The aim is a volume per atom of 17.522 Å³ for WS2 (P6_3/mmc), within 0.020 Å³, and the setting to vary is the strain along [11-20] under uniaxial stress. Each run is a PBE+D3(BJ) calculation in GPAW 26.7.0. Keep in mind that the only settings I am able to compute are -1, 0, +1 and +2 %.

To start, I take 0 % and get 17.399 Å³. The value so far is too low. Since stretching a crystal usually gives it more volume, I move to +2 %, which gives 17.625 Å³. From a straight line through the two latest points I estimate about +1.1 %. So I run at +1 %, the nearest setting available, and find 17.513 Å³. That is within the tolerance, so I stop here.